### Biaxial strain in the (100) plane as a control on the in-plane stress of W2MoSi6 (C222)

This search looks for the biaxial strain in the (100) plane that brings the in-plane stress of W2MoSi6 (C222) to 10.99 GPa within 1.00 GPa. All runs use r2SCAN in the unnamed code. Runs are possible at -2.4, -1.2, +1.2 and +2.4 % only, so the answer has to be one of these settings.

At −2.4 %, the first run yields −14.72 GPa. With the value too low, the choice of the next setting follows from the fact that more stretching needs more tensile stress. It is +1.2 %, with a result of 6.15 GPa.

The last two runs, joined by a straight line, point to about +2.0 %. The run is made at +2.4 %, the nearest available setting, with a result of 11.56 GPa. This is within the tolerance, and the search ends after three runs.